How I found the share of Cl replaced by I for a chosen formation energy in Rb2HfCl6 (Fm-3m)

The question is at which share of Cl replaced by I the formation energy of Rb2HfCl6 (Fm-3m) reaches -1.45 eV/atom, within 0.03 eV/atom. I answered it with PBE calculations in the unnamed plane-wave code. My runs are limited to 0, 33.3, 50, 83.3 and 100 %, with nothing in between.

I started at 0 % and got -2.03 eV/atom. A run at one limit of the range gave a value that is too low. The search can only move inward from there. Next comes 33.3 %, with a result of -1.80 eV/atom. Fitting a straight line to the last two points puts the target near 84 %, so I ran the closest available setting, 83.3 %, and got -1.45 eV/atom. That meets the target: at 83.3 % I get -1.45 eV/atom, after three runs in total.

To sum up, here is each run in the sequence I carried them out:

```
share replaced (%)  formation energy (eV/atom)
0                                        -2.03
33.3                                     -1.80
83.3                                     -1.45
```